Which biaxial strain in the plane normal to [001] gives TiC (rock salt) a volume per atom of 10.38 Å³, within 0.02 Å³? To find out, we ran r2SCAN calculations in the unnamed code at several settings. The calculations are restricted to the following settings: 0, +0.5, +1, +1.5, +2 and +3 %.

A first calculation at 0 % gives a value of 10.13 Å³.

Because stretching a crystal usually gives it more volume, a result that is too low tells us which side of the range to try next. We therefore choose +0.5 % and obtain 10.21 Å³.

Based on a linear estimate through the last two runs, the target should lie at about +1.56 %. At +1.5 %, the nearest available setting, the result is 10.37 Å³.

The result is close enough to the target of 10.38 Å³, and the search stops after three runs.